**The biaxial strain in the (100) plane at which Ti3NbO8 (P2/m) reaches a given in-plane stress**

Search for the biaxial strain in the (100) plane that brings the in-plane stress of Ti3NbO8 (P2/m) to -4.66 GPa, within 0.80 GPa. The values are calculated with PBE in VASP. Runs can be made only at -3, -1.5, +1.5 and +3 %. Settings in between cannot be run.

The first run is at -3 %. It gives -8.60 GPa.

Because more stretching needs more tensile stress and the current value is too low, the next setting to try is -1.5 %. This yields -4.14 GPa. This lies within the tolerance. The search ends.